The task is to find the pressure that brings the lattice parameter a of Sn2Pb3O7 (I4/mmm) to 4.034 Å within 0.007 Å. I use SevenNet-l3i5 in SevenNet for each run. Only the following settings can be computed: 0, 5, 10 and 15 GPa.

My first calculation is at 0 GPa, and the result is 4.133 Å.

With the value too high, I use the fact that pressure usually shortens the lattice parameters and pick 5 GPa next. This gives 4.077 Å.

From the last two points, a straight line gives roughly 8.8 GPa. The closest setting I can use is 10 GPa, and it gives 4.030 Å.

That is close enough to the target of 4.034 Å, and I stop.